Finding the biaxial strain in the (0001) plane that gives Ga4CdSb4Se (R3m) the wanted strain normal to the plane

The question is at which biaxial strain in the (0001) plane the strain normal to the plane of Ga4CdSb4Se (R3m) reaches −0.39 %, within 0.09 %. I answered it with PBEsol calculations in VASP 6.6.1. For reference, the setup only allows runs at -1.6, -0.8, +0.8 and +1.6 %.

The first run, at +1.6 %, gives −0.84 %. The current value is too low, and a crystal that is stretched in a plane usually gets thinner across it. That makes +0.8 % the sensible next step. It gave −0.43 %. This one is inside the tolerance, which ends the search.